Picking one of the crystals of space group C222 by its volume per atom

Which crystal should we pick? The candidates are 15 crystals of space group C222. The goal is a volume per atom of 12.5 Å³, within 0.5 Å³. We compute the volume per atom of each candidate separately, with MACE-MPA-0 in MACE 0.3.16.

To guide the choice, we use the mean atomic mass. It is known for all candidates, as listed below.

```
candidate    mean atomic mass (u)
NbAl6W2                        69
Al8CuAg3                       50
Al4Ni2W3                       86
Ge2BiSb3Te8                   124
Zr3HfO8                        48
Hf3NbO8                        63
ScGe2Sb3Se8                    85
Al8CoCu3                       39
Ti2TaAl6                       49
TiSn3O8                        44
Al8CoCu2Pt                     50
Ti2SnO6                        34
Ga3In3As4P2                    76
Cr2MoSi6                       41
Ti3NbO8                        30
```

In earlier results for crystals of space group C222, mean atomic mass and volume per atom mostly rise together. So we pick candidates by their mean atomic mass. We start with Al4Ni2W3. The result is 14.1 Å³. Above the target, so the next candidate should have a lower mean atomic mass. Ga3In3As4P2, at 76 u, gives 25.7 Å³. This is a setback. Ga3In3As4P2 took us away from the target, against the rule of thumb. The mean atomic mass alone does not decide the result. We go on. Since the value exceeds the target, the next candidate should have a lower mean atomic mass. This is Ti3NbO8, at 30 u, which yields 12.3 Å³. This crystal is the one we were looking for.